Setting the electron affinity of PtO2 (CdI2 type) by adjusting the number of layers

At which number of layers does the electron affinity of PtO2 (CdI2 type) reach 5.83 eV, within 0.01 eV? Calculations with rev-vdW-DF2 in VASP 6.6.1 answer this. Only the settings 1, 2, 3 and 4 layers are available for the runs, so the answer has to be one of these.

We start at 2 layers. The result is 5.76 eV. Too low so far. To learn which way the value moves, we make a second run at 3 layers, which gives 5.83 eV. This is within the tolerance of the target, so the search ends here.